The task is to bring the mean nearest-neighbour distance of LiAlO2 (P4_12_12) to 1.746 Å, within 0.002 Å, by changing the thickness of a film with (001) faces. Each run is a MACE-MPA-0 calculation in MACE. The choice is limited to 4.7, 6.3, 7.9 and 9.4 Å. A run at a setting in between is not possible.

The first setting is 6.3 Å. It gives 1.754 Å. We are above the target. To find the direction, we also run at 9.4 Å. This gives 1.781 Å. This moved away from the target. The next run is at 4.7 Å, on the other side. The result is 1.747 Å. The result lies within the tolerance of the target value. We stop.